In this example we wanted to know at which thickness of a film with (11-20) faces the mean nearest-neighbour distance of TeO3 (R-3c) reached 1.9043 Å, within 0.0020 Å. We answered this with MACE-MPA-0 calculations in MACE 0.3.16. We restricted ourselves to 5.1, 7.6, 10.1 and 12.6 Å, because no calculations could be carried out at any other setting.

At 5.1 Å, the first calculation gave 1.8904 Å. We had started at one end of the range, and the result there was already too low. Because no setting lay further out on that side, the search could only continue in the other direction. The next run used 10.1 Å and returned 1.9168 Å.

We knew the target lay somewhere between 5.1 Å and 10.1 Å. So we ran 7.6 Å, between those two settings, and obtained 1.9057 Å. Since this was close enough to the target of 1.9043 Å, no further runs were needed.